# Choice of pressure for a required mean nearest-neighbour distance in TiAl (P4/mmm)

This memo tracks a search on TiAl (P4/mmm). The pressure is varied until the mean nearest-neighbour distance is 2.792 Å within 0.004 Å. All runs use PBE in GPAW. Results can be obtained only for 0, 1.5, 3 and 6 GPa.

First run, at 6 GPa: 2.782 Å.

The last result was too low. The next step follows because pressure usually brings the atoms closer together. It is 3 GPa, which gives 2.803 Å.

No setting meets the tolerance. The target 2.792 Å lies between the results for 3 GPa and 6 GPa, two neighbouring settings. Neither is close enough. The nearest is 6 GPa, with 2.782 Å. A straight line between the two results reaches the target at about 4.6 GPa.